## Screening crystals that contain manganese for a target maximum atomic spin moment

The question here is which of 13 crystals that contain manganese has a maximum atomic spin moment of 1.732 μB, within 0.100 μB. The maximum atomic spin moment is calculated for one candidate at a time with PBEsol in VASP.

As a starting point, the workflow draws on earlier calculations of the volume per atom, listed here for every candidate.

| candidate | volume per atom (Å³) |
|---|---|
| MnMoCN (P-6m2) | 9.1 |
| MnWSeS (P3m1) | 15.0 |
| Ti2MnAl2FeNi2 (P-4m2) | 12.2 |
| CsMnF3 (cubic perovskite) | 15.8 |
| MnGa2GeO6 (P-6m2) | 10.8 |
| SrMnSO6 (P312) | 11.6 |
| TaMn2B6 (P6/mmm) | 7.9 |
| MnFeNi3Pt3 (P4mm) | 12.7 |
| MnCoP (P-62m) | 10.9 |
| MnRu3 (R-3m) | 13.5 |
| MnCoPt2 (P3m1) | 13.6 |
| Cs2MnS2 (Ibam) | 31.7 |
| Mn2NiPt (Pmmm) | 13.2 |

Since, among crystals that contain manganese, the maximum atomic spin moment has mostly been larger where the volume per atom is larger, the workflow takes this into account when choosing the next candidate.

The search starts with SrMnSO6, and the calculation gives 2.636 μB. With the last result too high, TaMn2B6 is chosen next for its smaller volume per atom of 7.9 Å³. Its calculation gives 1.684 μB. Since the result lies within the tolerance around the target of 1.732 μB, this crystal is the one sought, and the search is complete.